### Volume per atom of Al2AsP (R3m) as a function of pressure

The question addressed here is at which pressure the volume per atom of Al2AsP (R3m) comes to 21.047 Å³, allowing a deviation of 0.090 Å³. Calculations with PET-OMAD-S, run in UPET 0.3.1, are used to answer it. Runs can be carried out at 0, 2, 4 and 8 GPa and at no other settings.

A first calculation at 0 GPa returns 21.634 Å³. The value so far was too high, and since pressure lowers the volume per atom, the search moved to 4 GPa, which gave 20.622 Å³. A straight line through the last two runs reaches the target at about 2.3 GPa. The nearest available setting is 2 GPa, and the run there gives 21.100 Å³. The result falls within the tolerance around the target 21.047 Å³, which ended the search after three runs.

The runs described above are summarised in the table that follows, listed in the order in which they were run.

| pressure (GPa) | volume per atom (Å³) |
|---|---|
| 0 | 21.634 |
| 4 | 20.622 |
| 2 | 21.100 |